## Selecting a crystal from crystals that contain oxygen by its bulk modulus

This search looks among 11 crystals that contain oxygen for one whose bulk modulus is 123.1 GPa within 5.0 GPa, calculating candidates one by one with SevenNet-l3i5 in SevenNet. Earlier calculations provide the formation energy for every candidate, as summarised below.

```
candidate   structure  formation energy (eV/atom)
KBe2BCl2O3        R32                     -2.3788
Si2GeSnO8        P2/m                     -2.0302
SrCaHf2O6        Amm2                     -3.3611
ScInO3            R32                     -2.5266
ZnSn3O4         Pm-3m                     -0.8335
SnS2O6           Pa-3                     -1.2322
BaHf2SnO6      P4/mmm                     -2.8994
Ce2AuO4        I4/mmm                     -2.3817
Gd2LuScO6      P2_1/c                     -3.5212
ZnIn2SiO6         R-3                     -1.7455
CuBi2O6      P4_2/mnm                     -0.6963
```

Previous results for crystals that contain oxygen suggest that their bulk modulus mostly falls as the formation energy rises, being lower where the formation energy is higher. This relation guided which candidates were tried.

The first calculation, for Si2GeSnO8, yields 228.6 GPa.

With the result too high, the search moves to CuBi2O6, whose formation energy of -0.6963 eV/atom is higher, and obtains 120.7 GPa.

Its value matches the target of 123.1 GPa within the tolerance, so this crystal is the one the search was looking for.